At which biaxial strain in the (11-20) plane does TiZnO3 (R-3) reach a density of 5.38 g/cm³, within 0.01 g/cm³? I worked this out with PBEsol calculations in Quantum ESPRESSO. The setup allows runs at -2.4, -1.2, 0, +1.2 and +2.4 %, but not at any other setting.

The first run, at 0 %, gave 5.23 g/cm³.

With the current value too low, and given that stretching a crystal usually lowers its density, the sensible next step was -2.4 %. It produced 5.38 g/cm³.

That was close enough, so the search ended after two runs.